Which of 11 crystals that contain hafnium reaches a band gap of 4.742 eV, within 0.200 eV? r2SCAN calculations in VASP test one candidate at a time. From earlier calculations, the candidates have the following mean nearest-neighbour distances:

```
candidate	structure	mean nearest-neighbour distance (Å)
HfSi2GeO8	P3m1	1.65
HfVO4	Cmmm	1.95
Hf2TiNbN4	Imma	2.20
CaHfMoO6	P312	1.99
Hf3NbN4	Pm-3m	2.24
Hf3SnO8	C222	2.05
Hf4CN2	I4/mmm	2.23
Zr3HfSi4Se4	I4mm	2.67
Zr3HfO8	R-3m	2.19
HfSn3S8	R-3m	2.57
HfTi5C3N3	Cm	2.12
```

Earlier results for crystals that contain hafnium show that a larger mean nearest-neighbour distance mostly goes with a smaller band gap, which guides the choice.

Starting with HfVO4, the calculated band gap is 0.292 eV. To go up, the next choice is HfSi2GeO8, whose mean nearest-neighbour distance of 1.65 Å is smaller. It gives 4.776 eV. With this result the search has found its crystal, after two runs.